This search goes through 12 films with (010) faces looking for a net spin moment per atom of 0.70 μB within 0.02 μB. The net spin moment per atom of each candidate comes from a separate PBEsol calculation in Quantum ESPRESSO. From earlier calculations, the mean nearest-neighbour distance of every candidate is already known:

\begin{tabular}{lrrr}
\hline
candidate & crystal structure & film & mean nearest-neighbour distance (Å) \\
\hline
Zr2Ti2CrN5(010) & Immm & 4.4 Å & 2.090 \\
NiCuRu(010) & Imm2 & 3.6 Å & 2.450 \\
Hf2V2SeO7(010) & – & 13 Å, Se at the surface & 1.993 \\
CoPt2Ir(010) & – & 8 Å, Co at the surface & 2.554 \\
CoNiPt(010) & Imm2 & 3.6 Å & 2.422 \\
Na2MnCl4(010) & Pbam & 17.6 Å & 2.555 \\
SrFeCuO3(010) & Amm2 & 7.9 Å & 1.961 \\
HfVO4(010) & – & 13 Å, O at the surface & 1.922 \\
TaCrO4(010) & Cmmm & 9.8 Å & 1.937 \\
Nb2CrCN2(010) & Imm2 & 6.5 Å & 2.063 \\
Li2VMoO4(010) & C2/m & 4.1 Å & 1.938 \\
FeCoB2(010) & Pmc2\_1 & 11.7 Å & 1.925 \\
\hline
\end{tabular}

Previous results for films with (010) faces show net spin moment per atom mostly increasing with mean nearest-neighbour distance, so the candidates are chosen with that in mind. For FeCoB2(010), the first candidate, we get 0.36 μB. Since we fell short, the next choice is Zr2Ti2CrN5(010), with a larger mean nearest-neighbour distance of 2.090 Å. Its result is 0.24 μB. This did not go as the rule of thumb suggested: Zr2Ti2CrN5(010) took us further from the target, so there is more to it than the mean nearest-neighbour distance. We need to go up, so we try CoPt2Ir(010), whose mean nearest-neighbour distance of 2.554 Å is larger. The calculation gives 0.62 μB. We need to go up, so we try Na2MnCl4(010), whose mean nearest-neighbour distance of 2.555 Å is larger. The calculation gives 0.71 μB. That matches 0.70 μB within the tolerance, so this crystal is the one, found after four runs.